The target is a volume per atom of 17.554 Å³ for Sr4CoCuN4 (C2/m), within 0.020 Å³, and the setting to find is the biaxial strain in the (001) plane. The runs used PBEsol in Quantum ESPRESSO. The available settings for runs are -0.5, 0, +0.5 and +1 %, and no others.

The first run, at 0 %, gives 17.642 Å³.
The value so far is too high. Since stretching a crystal usually gives it more volume, the next run was -0.5 %, which gave 17.548 Å³.
The result is within the tolerance. The search is finished after two runs.
Interpolated between the runs, the value 17.554 Å³ falls at about -0.468 %.